## Dependence of the band gap of ZnO (wurtzite) on share of Zn replaced by Cd

Calculations with r2SCAN in VASP serve to find the share of Zn replaced by Cd that brings the band gap of ZnO (wurtzite) to 0.227 eV, to within 0.020 eV. Calculations are available only at 0, 33.3, 50, 83.3 and 100 %, so the answer must be chosen from these settings.

At 0 %, the starting point, the result is 1.226 eV. The value from the first run, made at a limiting setting, exceeds the target. The search therefore continues on the only side left, where 50 % gives 0.457 eV. The last step went the right way but not far enough, so the next run goes further, to 100 %. It gives 0.161 eV. A straight line through the two latest results gives about 89 % for the target. The nearest available setting, 83.3 %, yields 0.214 eV. With this result inside the tolerance, the search stops.

The table that follows gives each run in turn, from first to last.

| share replaced (%) | band gap (eV) |
|---|---|
| 0 | 1.226 |
| 50 | 0.457 |
| 100 | 0.161 |
| 83.3 | 0.214 |